Search over biaxial strain in the (100) plane for a target maximum atomic spin moment of Fe2C (Pnnm)

Search over biaxial strain in the (100) plane for Fe2C (Pnnm). Target maximum atomic spin moment: 1.521 μB within 0.009 μB. Each run is a PBEsol calculation in GPAW. Calculations can be done for -1.5, 0, +1.5 and +3 % and for no other settings.

Starting point: 0 %. Result: 1.584 μB. The value lies above the target. A second run at −1.5 % should show the direction. It gives 1.519 μB. The value is within the tolerance. The target was 1.521 μB. Runs made: two runs.